# Selecting among crystals of three elements by minimum direct gap

The aim is to find which of 13 crystals of three elements has a minimum direct gap of 2.585 eV, to within 0.200 eV. The minimum direct gap is calculated with LAK in VASP, one candidate at a time. Before these calculations, the crystal structures were relaxed with PBEsol. For every candidate, the mean atomic mass is known in advance:

| candidate | structure | mean atomic mass (u) |
|---|---|---|
| TaInO4 | P2/c | 60.0 |
| Y7GaN8 | P-6m2 | 50.3 |
| LiTaO3 | R3c | 47.2 |
| Zr3HfO8 | P-4m2 | 48.3 |
| GaIn3N4 | Pm | 58.8 |
| ZrSiO4 | I4_1/amd | 30.6 |
| LaNbO4 | P-4m2 | 49.3 |
| ScAlN2 | R-3m | 25.0 |
| ZnSnO3 | C2/m | 46.4 |
| Zn6TeS5 | P3m1 | 56.7 |
| GaBAs2 | R3m | 57.6 |
| HfSiO4 | I-4m2 | 45.1 |
| ZrHf3S8 | P-4m2 | 73.6 |

Previous work on crystals of three elements shows that a higher mean atomic mass usually goes with a smaller minimum direct gap. Within crystals of three elements, this serves as a guide when choosing which candidate to calculate.

1. The first candidate is ZrSiO4, with a minimum direct gap of 5.610 eV.
2. Too high, so the search moves to a higher mean atomic mass. LaNbO4, at 49.3 u, yields 2.477 eV.

This is the crystal sought, as its value is close enough to 2.585 eV.